The question is at which biaxial strain in the (0001) plane the density of SiGePb2N4 (P3m1) reaches 7.28 g/cm³, within 0.02 g/cm³. We answer it with PBE+D3(BJ) calculations in VASP 6.6.1. The runs can only be carried out at the following settings: -1, 0, +1 and +2 %.

We start at 0 % and obtain 7.54 g/cm³.

Known from physics: stretching a crystal usually lowers its density. With the current value too high, the search moves to +2 % and obtains 7.28 g/cm³.

Since this value is within the tolerance, we stop here, after two runs.